The task was to find a crystal with a density of 6.6 g/cm³, within 0.2 g/cm³, among 16 crystals that contain boron. Calculations used r2SCAN in VASP 6.6.1, one crystal after another. Each candidate came with a known mean atomic mass, shown below.

```json
[
  {"candidate": "Al3B4N7 (R3m)", "mean atomic mass (u)": 15.87},
  {"candidate": "AlB3As4 (Amm2)", "mean atomic mass (u)": 44.89},
  {"candidate": "MgCdB4H16 (Cmm2)", "mean atomic mass (u)": 8.91},
  {"candidate": "LiSiBO4 (I-4)", "mean atomic mass (u)": 15.69},
  {"candidate": "Pd2B (Pnnm)", "mean atomic mass (u)": 74.55},
  {"candidate": "Al2BN3 (P3m1)", "mean atomic mass (u)": 17.80},
  {"candidate": "B2AsP (Pm)", "mean atomic mass (u)": 31.88},
  {"candidate": "Al2B4P5N (C222)", "mean atomic mass (u)": 22.17},
  {"candidate": "Sc4InBN6 (P3m1)", "mean atomic mass (u)": 32.46},
  {"candidate": "In5BN6 (P3m1)", "mean atomic mass (u)": 55.75},
  {"candidate": "TiTaVB3 (Imm2)", "mean atomic mass (u)": 52.03},
  {"candidate": "YSc4BN6 (P2/m)", "mean atomic mass (u)": 30.30},
  {"candidate": "CoNi2B3 (Amm2)", "mean atomic mass (u)": 34.79},
  {"candidate": "B2SbP (R3m)", "mean atomic mass (u)": 43.59},
  {"candidate": "AlB3As4 (P-43m)", "mean atomic mass (u)": 44.89},
  {"candidate": "YBO3 (cubic perovskite)", "mean atomic mass (u)": 29.54}
]
```

Earlier results for crystals that contain boron showed a pattern. Those with a higher mean atomic mass mostly had a higher density. This guided the choice. A first calculation on YSc4BN6 gave a density of 4.4 g/cm³. That was too low. So a crystal with a higher mean atomic mass came next: AlB3As4 (Amm2), with 44.89 u. It gave 4.6 g/cm³. Too low. The next candidate needed a higher mean atomic mass. In5BN6 had 55.75 u and gave 6.5 g/cm³. This was the one. It met the target of 6.6 g/cm³, and the search ended after three runs.